Out of 11 crystals of space group P4/mmm that contain arsenic, we wanted the one whose bulk modulus is 81.67 GPa, give or take 2.00 GPa. Each candidate was calculated in turn with PBEsol, using VASP 6.6.1. Previous calculations provide the volume per atom of all candidates, as follows:

```
candidate,volume per atom (Å³)
AlInAs2,20.54
CsZn4AsP2,21.41
Sc2SbAs,22.27
La2AsP,27.60
Sc2AsP,19.01
SrCa2AsN,22.58
RbMg4As2P,24.92
La2SbAs,31.10
Y2AsP,22.88
Cs2AgAsCl6,27.49
ZrZn4As2P2,19.24
```

A helpful pattern from earlier work on crystals of space group P4/mmm that contain arsenic is that those with a larger volume per atom mostly have a lower bulk modulus. We can use that to decide which candidate to try.

Starting with ZrZn4As2P2, the calculated bulk modulus is 84.87 GPa. This is more than the target, which points toward a larger volume per atom. AlInAs2, with 20.54 Å³, gives 80.31 GPa. This crystal is the answer, since its result is within the tolerance of the target.